Finding the strain along [0001] under uniaxial stress at which Zn4CdS5 (R3m) reaches the wanted band gap

The task is to find the strain along [0001] under uniaxial stress giving Zn4CdS5 (R3m) a band gap of 1.508 eV, to within 0.009 eV. Runs are done with PBEsol in Quantum ESPRESSO. At present, runs can be done only at 0, +0.75, +1.5 and +2.25 %.

The first result, at +0.75 %, is 1.485 eV.

This is too low, and one run does not show which way to go, so a second run follows at 0 %. It gives 1.529 eV.

The search ends without a match. Between the neighbouring settings 0 % and +0.75 % the result crosses 1.508 eV, but neither falls within tolerance. 0 % comes closest, with 1.529 eV, and a straight line between the two gives about +0.36 %.